We looked for a crystal among 8 crystals of three elements whose transverse speed of sound is 2.23 km/s, within 0.07 km/s, calculating one candidate at a time using SevenNet-l3i5 in SevenNet 0.13.0.

The table lists the mean nearest-neighbour distance of the candidates, as obtained in earlier calculations.

```
candidate  structure  mean nearest-neighbour distance (Å)
Ti3AlO6           R3                                 1.95
Mg14AgSb       P-6m2                                 3.11
Co12PdIr3      P-6m2                                 2.50
Mg3CdO4        Pm-3m                                 2.22
Sc2GaN3        P-3m1                                 2.21
Ti3WO8          C222                                 1.96
GeSnO4       P-42_1m                                 1.95
Al3GaS6          R-3                                 2.39
```

Among crystals of three elements, a larger mean nearest-neighbour distance has mostly gone with a lower transverse speed of sound in earlier results, and the search uses this.

The search begins with Sc2GaN3, which gives 3.93 km/s. Above the target, so the search turns to a larger mean nearest-neighbour distance. For Co12PdIr3, with a mean nearest-neighbour distance of 2.50 Å, the result is 2.51 km/s. Since the value is too high, the next candidate should have a larger mean nearest-neighbour distance. That is Mg14AgSb, at 3.11 Å, and it yields 1.87 km/s. Result: none. Judging by the results so far and the search rule, the mean nearest-neighbour distance of the wanted crystal should be between 2.50 Å and 3.11 Å. No candidate left to try has a mean nearest-neighbour distance in that range. The best result, 2.51 km/s, belongs to Co12PdIr3.